We require the biaxial strain in the (001) plane that brings the volume per atom of ZrHfGe2O8 (I-4) to 10.508 Å³ (tolerance 0.020 Å³). Runs were made with SevenNet at the SevenNet-0 level. Runs are limited to -1.5, -0.75, 0, +0.75 and +1.5 %, and no intermediate settings are available.

Starting at +1.5 %, the value obtained is 10.863 Å³. Because stretching a crystal usually gives it more volume, a value that is too high points towards +0.75 %. That setting is run next and yields 10.773 Å³. A straight line through the last two runs suggests -1.46 %. The nearest setting that can be used is -1.5 %, giving 10.513 Å³. That is close enough to the target, and the search stops at this point.